We want to find the biaxial strain in the (110) plane that brings the density of MnPt (P4/mmm) to 13.682 g/cm³, within 0.010 g/cm³. The density is calculated with optB88-vdW, using VASP. Only the settings -1, -0.5, 0, +0.5 and +1 % can be used for the calculations.

We start at 0 %, which gives 13.805 g/cm³. The value so far is too high. Since stretching a crystal usually lowers its density, the next run moves to +0.5 %, which gives 13.743 g/cm³.

A straight line through the last two runs reaches the target at about +0.99 %. The nearest available setting is +1 %, which gives 13.683 g/cm³. That result is close enough to 13.682 g/cm³, and the search stops.